## Finding the strain along [001] under uniaxial stress that gives TiO2 (Pbcn) the band gap we want

Suppose we want the band gap of TiO2 (Pbcn) to be 2.67 eV, give or take 0.01 eV. What strain along [001] under uniaxial stress is needed? Calculations with WC, using FLEUR MaX-R8.1, will tell us. A separate method, PBEsol, was used to relax the crystal structures before these calculations were run. Runs are possible at -0.8, 0, +0.8 and +1.6 %, and at no other settings in between or beyond these.

The first run, at 0 %, gives 2.63 eV.

This is below the target. To see which way to move, we need a second run, so we try +1.6 % and get 2.54 eV.

Fitting a straight line to the last two runs puts the target at about -0.71 %. Running at the nearest available setting, -0.8 %, we obtain 2.67 eV.

That falls within the tolerance, and the search is complete.